Among 13 crystals of 5 elements, the search looks for a band gap of 2.339 eV, allowing 0.100 eV. Each candidate is calculated separately with LDA in VASP 6.6.1.

Known values of the volume per atom, from previous calculations, for all candidates:

```
candidate,structure,volume per atom (Å³)
HfSiGeSnO8,P-1,10.22
NaLiTaVO6,R3,10.24
HfSi2GeN4O2,P1,13.68
ZrTiCd2S2O4,I4mm,15.44
Ba6Na2BiAsO12,R-3,15.90
Bi2Sb2Te2Se3S,R3m,27.63
BaSrZrTiO6,Pmm2,13.11
Al3Ga5Sb4AsN3,P3m1,20.12
AlGaIn2Sb3As,Pmm2,29.36
Mg2Hg2Te2SeS,Pmm2,28.73
BaCaHfTiO6,I-4,12.39
BaSrAgSbO6,I-4,13.45
NbReWSnS8,Pmm2,18.42
```

The search is guided by earlier results for crystals of 5 elements, in which a larger volume per atom mostly came with a smaller band gap.

1. The search starts with BaSrAgSbO6, which gives 0.896 eV.
2. The value is too low. The candidate HfSiGeSnO8 has a smaller volume per atom, 10.22 Å³, and its result is 2.323 eV.

The crystal meets the criterion, so no further candidate is needed. Total: two runs.